**Crystals that contain lanthanum: picking one by its elastic constant C12**

Our task is to find, among 13 crystals that contain lanthanum, a crystal with an elastic constant C12 of 36.7 GPa, within 3.0 GPa. Each candidate gets its own MACE-MPA-0 calculation in MACE 0.3.16.

From earlier calculations we already have the formation energy of each candidate, and we put them in a table.

| candidate | formation energy (eV/atom) |
|---|---|
| LaLuSc2O6 (R3) | -3.5751 |
| La2TiCoS6 (P4/mmm) | -1.3252 |
| LaMg2Al3 (P6/mmm) | -0.2031 |
| LaFePtGe2 (I-4m2) | -0.6857 |
| KLaSn2O6 (Fm-3m) | -2.1715 |
| LaCeO3 (P3m1) | -3.5094 |
| La2Al8Ni (P4/mmm) | -0.3626 |
| Ba2LaNbO6 (Fm-3m) | -3.1090 |
| La2O3 (P-3m1) | -3.6002 |
| La2MnGa6 (Fm-3m) | -0.5887 |
| La5AlO9 (R3) | -3.4897 |
| KLaZr2O6 (P4/mmm) | -3.2960 |
| La2ScTiO6 (Fm-3m) | -3.4358 |

We lean on a trend from earlier results. In crystals that contain lanthanum, the ones with a higher formation energy mostly show a lower elastic constant C12, and that tells us where to look. We begin with La2TiCoS6 and get 78.0 GPa. Too high. We move to a higher formation energy and take LaMg2Al3, whose formation energy is -0.2031 eV/atom. It gives 29.9 GPa. We take a linear estimate through the last two results: a formation energy of about -0.3617 eV/atom. The best match left is La2Al8Ni, at -0.3626 eV/atom, which gives 35.0 GPa. Here we find it: this is the crystal we are after.